Among sheets that contain sulfur, a crystal with the wanted energy above the bulk

Which of 11 sheets that contain sulfur has an energy above the bulk of 0.291 J/m², within 0.009 J/m²? The energy above the bulk is calculated with r2SCAN+D3(BJ) in VASP, one candidate at a time.

For each candidate, the layer spacing is already known from earlier calculations and is given below.

```
candidate	form	layer spacing (Å)
Sn2TeSe2S	2 layers	6.393
In2SeS	4 layers	8.227
Ga4SeS3	2 layers	7.871
HfS2	2 layers	5.898
NbSeSBr2	2 layers	6.489
Ga4In2Se3S3	2 layers	8.117
W2Se3S	3 layers	6.490
NbWS4	2 layers	6.120
NbS2	3 layers	6.080
ReWMoS6	2 layers	6.136
ZrS2	4 layers	5.854
```

Since earlier results for sheets that contain sulfur show that those with a larger layer spacing mostly have a lower energy above the bulk, the layer spacing of each candidate offered a guide to where its energy above the bulk would lie. The first result is that of HfS2: 0.345 J/m². The result lies above the target. The next candidate therefore has a larger layer spacing: Sn2TeSe2S, at 6.393 Å, which gives 0.297 J/m². Sn2TeSe2S meets the target with 0.297 J/m², after two runs.